Among 14 crystals of space group P-4m2, we are looking for one with a Debye temperature of 306.75 K, within 10.00 K. We compute the Debye temperature for one crystal after another, using r2SCAN in VASP 6.6.1. The table below gives the mean atomic mass of each candidate, which we know in advance.

\begin{tabular}{lr}
\hline
candidate & mean atomic mass (u) \\
\hline
Hg4Te3Se & 158.02 \\
Ge3Sn & 84.15 \\
MgHgTe2 & 120.02 \\
In3CuP2Te2 & 90.64 \\
Al3CuAs2S2 & 44.81 \\
GaBAs2 & 57.59 \\
In2BiP & 117.40 \\
Mg2TeSe & 63.80 \\
In2AsP & 83.88 \\
SiGe2Sn & 73.01 \\
Si7Ge & 33.65 \\
In3AgP2Te2 & 96.18 \\
GaInBi2 & 150.63 \\
In3AgSb2Te2 & 118.88 \\
\hline
\end{tabular}

For crystals of space group P-4m2, earlier results suggest that a higher mean atomic mass mostly goes with a lower Debye temperature. That tells us which candidate to try.

The first candidate is SiGe2Sn, which gives 350.16 K. The result exceeds the target. The next choice, Ge3Sn, has a higher mean atomic mass of 84.15 u and gives 310.15 K. This is the one, so we stop the search here.